Finding the biaxial strain in the (001) plane at which ScN (rock salt) attains a chosen volume per atom

At what biaxial strain in the (001) plane does ScN (rock salt) reach a volume per atom of 11.31 Å³, within 0.02 Å³? I addressed this with a series of PBE calculations in CP2K. Calculations can be carried out only at the following settings: -3, -2, -1 and 0 %.

My first run used 0 % and gave a value of 11.48 Å³. Given that stretching a crystal usually gives it more volume, and that the value so far was too high, the appropriate next setting was −2 %. At this setting I found 11.15 Å³. The last two runs, joined by a straight line, point to about −1.0 %. At −1 %, the closest available setting, I obtained 11.31 Å³. This lies within the tolerance around the target of 11.31 Å³, so I ended the search after three runs.

The table below lists all the runs described above in the order in which I carried them out.

| strain (%) | volume per atom (Å³) |
|---|---|
| 0 | 11.48 |
| −2 | 11.15 |
| −1 | 11.31 |